## Biaxial strain in the (001) plane as a route to a target minimum optical phonon frequency in TaNbP2 (Imm2)

Calculations with PBEsol in VASP 6.6.1 are used to find the biaxial strain in the (001) plane at which TaNbP2 (Imm2) has a minimum optical phonon frequency of 142.68 cm⁻¹. A deviation of up to 1.00 cm⁻¹ is accepted. The search is limited to the settings 0, +1, +2 and +3 %, since runs are possible there and nowhere else.

The first setting is +2 %, and it gives 151.32 cm⁻¹. The value lies above the target. Since the direction is not yet known, a second run follows at 0 %. It gives 163.49 cm⁻¹. Drawing a straight line through the last two results puts the target near +3.4 %. The next run is at +3 %, the nearest setting available, and gives 142.47 cm⁻¹. That meets the target within the tolerance, so the search finishes with three runs.